## Setting the mean nearest-neighbour distance of BaZrO3 (cubic perovskite) by shear strain between [110] and [001]

The goal is the shear strain between [110] and [001] at which BaZrO3 (cubic perovskite) has a mean nearest-neighbour distance of 2.2604 Å, to within 0.0005 Å. Each run uses SG4 in VASP 6.6.1. The available settings are 0, +1.5, +3 and +4.5 %. No others can be computed.

The first run, at 0 %, gives 2.2639 Å. The value from the first run is too high. That run used an extreme setting, so every remaining setting lies on one side. We try +1.5 % next and get 2.2607 Å. The target is 2.2604 Å, and this result lies within the tolerance. We stop here.